Which of 9 crystals of space group Pm-3n has a density of 21.2 g/cm³, within 0.3 g/cm³? We calculate the density of one candidate at a time with PBE in the unnamed plane-wave code.

We already know the mean atomic mass for all candidates. Here are the values.

| candidate | mean atomic mass (u) |
|---|---|
| LiCl | 21.20 |
| SrB3C3 | 22.30 |
| MgS | 28.18 |
| InP | 72.90 |
| Ca | 40.08 |
| Fe | 55.84 |
| Zr3Nb | 91.64 |
| Ir | 192.22 |
| Mn | 54.94 |

Earlier results for crystals of space group Pm-3n show that those with a higher mean atomic mass mostly have a higher density as well. This trend guides the choice of candidates. For MgS, the first candidate, the calculation returns 1.6 g/cm³. The result falls short. The next candidate, Zr3Nb, has a higher mean atomic mass of 91.64 u and yields 7.0 g/cm³. To raise the value, we try Ir, with a mean atomic mass of 192.22 u, which is higher. It returns 21.1 g/cm³. The result meets the target of 21.2 g/cm³, so this crystal is the answer.